A survey of crystals of four elements for a chosen Young's modulus

We seek, among 10 crystals of four elements, a crystal whose Young's modulus equals 129.29 GPa to within 6.00 GPa, calculating the Young's modulus of each candidate in turn with SevenNet using SevenNet-0. The mean nearest-neighbour distance of each candidate is known from earlier calculations and is listed in the following table.

```
candidate	mean nearest-neighbour distance (Å)
HfGe2SnO8 (Cmmm)	1.9506
Sr3Ru2SnO9 (P4/mmm)	2.1637
Hf2GeSnO8 (P2/m)	2.0112
TiTaNbAl9 (Cm)	2.7031
Ni2PdRuSi4 (Pm)	2.3809
LiMg5O3F5 (R3m)	2.0045
Zr2SiGeO8 (I-4m2)	1.7795
Ti3CrCu2S8 (R-3m)	2.3128
Hf2TiSnO8 (P2)	1.9952
Ge4Te2SeS (C2/m)	2.8384
```

The choice of candidates was guided by earlier results for crystals of four elements, in which a larger mean nearest-neighbour distance is mostly accompanied by a lower Young's modulus. Calculated first, TiTaNbAl9 has a Young's modulus of 73.81 GPa. Too low a result leads next to Ni2PdRuSi4, whose mean nearest-neighbour distance of 2.3809 Å is smaller, and the calculation gives 127.15 GPa. As this result meets the target within the tolerance, this crystal is the one being looked for, and the search was complete after two runs.